Among 11 crystals of three elements, a crystal with a basal-plane thermal expansion coefficient at 300 K of 9.58 ×10⁻⁶/K is sought, within a tolerance of 1.00 ×10⁻⁶/K. Each candidate is calculated in turn, with PBEsol in VASP 6.6.1. The table below lists the Debye temperature of the candidates, taken from previous calculations.

<table>
<tr><th>candidate</th><th>structure</th><th>elastic Debye temperature (K)</th></tr>
<tr><td>LaPO4</td><td>I4_1/amd</td><td>395.3</td></tr>
<tr><td>Al2NiCu</td><td>P-6m2</td><td>492.5</td></tr>
<tr><td>MgGeN2</td><td>R-3m</td><td>820.1</td></tr>
<tr><td>BPO4</td><td>I-4</td><td>688.3</td></tr>
<tr><td>ScIn2N3</td><td>P-3m1</td><td>561.4</td></tr>
<tr><td>CsInSe2</td><td>I4/mcm</td><td>153.8</td></tr>
<tr><td>WMoSi4</td><td>P4/mmm</td><td>673.5</td></tr>
<tr><td>RbYS2</td><td>R-3m</td><td>307.4</td></tr>
<tr><td>K3Cu3As2</td><td>R-3m</td><td>211.2</td></tr>
<tr><td>YSc2N3</td><td>P-3m1</td><td>771.4</td></tr>
<tr><td>RbYO2</td><td>R-3m</td><td>410.0</td></tr>
</table>

The choice is guided by a trend seen in earlier results for crystals of three elements: where the Debye temperature is higher, the basal-plane thermal expansion coefficient at 300 K is mostly smaller.

First, Al2NiCu was calculated, giving 17.21 ×10⁻⁶/K.

Too high. Following the rule of thumb, WMoSi4 was chosen next for its higher Debye temperature of 673.5 K, and it gave 6.22 ×10⁻⁶/K.

The straight line through the two latest results met the target at a Debye temperature of about 618.2 K, and ScIn2N3, at 561.4 K, was the nearest candidate left. It gave 9.37 ×10⁻⁶/K.

The result matches the target of 9.58 ×10⁻⁶/K, so this is the crystal that was looked for. The search took three runs.